## Screening selenium-doped crystals by change in volume per atom

The task is to find, among 13 selenium-doped crystals, the one with a change in volume per atom of 1.408 % within 0.200 %. Calculations with r2SCAN in the unnamed code treat the candidates one by one. Earlier calculations give the distance to the site's neighbours of each candidate, as the following table lists.

```
candidate   crystal structure                      defect  mean distance to neighbours (Å)
BaZn2P2                I4/mmm  Se-doped, cell of 25 atoms                            2.650
SiB3                     Imma  Se-doped, cell of 64 atoms                            2.072
PbS                 rock salt  Se-doped, cell of 32 atoms                            3.039
SrSiO3       cubic perovskite  Se-doped, cell of 40 atoms                            2.358
YSc2InN4                I-4m2  Se-doped, cell of 32 atoms                            2.547
Pb3TeS2                 P-3m1  Se-doped, cell of 24 atoms                            3.128
SrZn2Sb2                P-3m1  Se-doped, cell of 30 atoms                            2.766
Ge                   P4_32_12  Se-doped, cell of 48 atoms                            2.631
CuInS2                  I-42d  Se-doped, cell of 32 atoms                            2.783
CaV2O6                   C2/m  Se-doped, cell of 54 atoms                            2.189
MgAl2O4                spinel  Se-doped, cell of 56 atoms                            2.359
MgTi2O5                  Cmcm  Se-doped, cell of 48 atoms                            2.459
AlGa2In2P5                 Cm  Se-doped, cell of 30 atoms                            2.566
```

For selenium-doped crystals, earlier results link a larger distance to the site's neighbours to a smaller change in volume per atom in most cases. The choice of the next candidate follows this trend.

The first candidate is Se-doped CaV2O6. Its change in volume per atom is 3.623 %. That is too high, so the next candidate has a larger distance to the site's neighbours: Se-doped MgAl2O4, with a distance to the site's neighbours of 2.359 Å. It gives 2.797 %. A straight line through the last two results reaches the target at a distance to the site's neighbours near 2.645 Å. Nearest among those left is Se-doped BaZn2P2 (2.650 Å), with a result of 1.091 %. The last two results, joined by a straight line, point to a distance to the site's neighbours of about 2.596 Å. Se-doped AlGa2In2P5 (2.566 Å) lies nearest and gives 1.324 %. This crystal is the one the search looks for, so the search stops here.